For AlN (wurtzite), we look for the thickness of a film with (10-10) faces that brings the band gap to 2.79 eV, allowing a tolerance of 0.01 eV. Each run is a calculation with PBE in GPAW. For the structures themselves we relied on a previous relaxation with PBEsol. It is worth stating the constraint explicitly: the only settings available for runs are 8.1, 10.8, 13.5 and 16.2 Å.

We begin at 10.8 Å and obtain 2.72 eV. The result lies below the target, and one run alone does not tell us the direction. At 13.5 Å we get 2.79 eV. That lies within the tolerance of the target, so the search ends here.